This example asks at which biaxial strain in the (010) plane the density of HfGe2SnO8 (Cmm2) equals 7.19 g/cm³, to within 0.03 g/cm³. We answer it by calculations in SevenNet with SevenNet-l3i5. Calculations are available only at the following settings: -2.4, -1.2, 0, +1.2 and +2.4 %.

The search begins at 0 %, where the result is 7.05 g/cm³.
The value so far is too low. Since stretching a crystal usually lowers its density, the next setting should lie on the side this indicates, so we try -1.2 %. It gives 7.19 g/cm³.
The result lies within the tolerance, so no further runs are needed.